My target is a maximum zone-centre phonon frequency without LO shift of 340 cm⁻¹ for TiAl3 (I4/mmm), with a tolerance of 2 cm⁻¹. I vary the biaxial strain in the (001) plane and calculate each setting with PBEsol in VASP. Runs are possible only at -0.75, 0, +0.75 and +1.5 %, so the answer has to come from these settings.

At -0.75 % I get 361 cm⁻¹.

Since the first value, taken at one end of the available settings, was too high, the remaining candidates all lie on a single side. Next comes +0.75 %, and it gives 339 cm⁻¹.

This result lies within the tolerance, and I ended the search at this point.